## Which of the crystals that contain sulfur comes closest to the wanted band gap

The goal is a crystal with a band gap of 1.635 eV, within 0.090 eV, from among 14 crystals that contain sulfur. Each candidate is computed separately using WC in GPAW 26.7.0. Prior to the calculations, each structure was relaxed using PBEsol.

Known values of mean atomic mass for the candidates are listed below.

\begin{tabular}{lrr}
\hline
candidate & structure & mean atomic mass (u) \\
\hline
LiSbSeS & Cc & 59.9 \\
WSnS5 & C2 & 66.1 \\
Zn3HgTe2SeS & P3m1 & 95.4 \\
KYS2 & R-3m & 48.0 \\
WS3 & P4/ncc & 70.0 \\
ScCdSbS & R3m & 77.8 \\
Zn6TeS5 & P31m & 56.7 \\
MgZn2Hg2Te3S2 & Pm & 100.3 \\
GeSnS4 & I-4 & 53.3 \\
Zn2BeS3 & Imm2 & 39.3 \\
ZnS & P6\_3mc & 48.7 \\
Ga2Ag2SeS3 & P1 & 66.3 \\
SiGeS4 & I-4 & 38.2 \\
HgSnS2 & P-4m2 & 95.9 \\
\hline
\end{tabular}

Previous results for crystals that contain sulfur relate the two properties. Those with a higher mean atomic mass mostly have a smaller band gap, and this directs the choice. The calculation for ScCdSbS, the first candidate, yields 0.264 eV. The value lies below the target. Next comes ZnS, which has a lower mean atomic mass, namely 48.7 u, and gives 2.076 eV. The last two results, taken on a straight line, point to a mean atomic mass near 55.8 u. The next candidate is therefore Zn6TeS5, at 56.7 u, which gives 1.678 eV. The search is complete. This crystal is the one that was looked for.